The aim was to find the strain along [010] under uniaxial stress at which the uniaxial stress of SiGe (Pm) reached 1.7 GPa within 0.2 GPa. This was determined from GFN1-xTB calculations in tblite 0.8.0. The grid of settings comprised -1.6, -0.8, +0.8 and +1.6 % only.

At -0.8 %, the initial calculation yielded -0.9 GPa. The value obtained so far was too low. Since more stretching needs more tensile stress, the next run used +1.6 %, which gave 1.6 GPa. The result met the target of 1.7 GPa within the tolerance, so no further runs were made.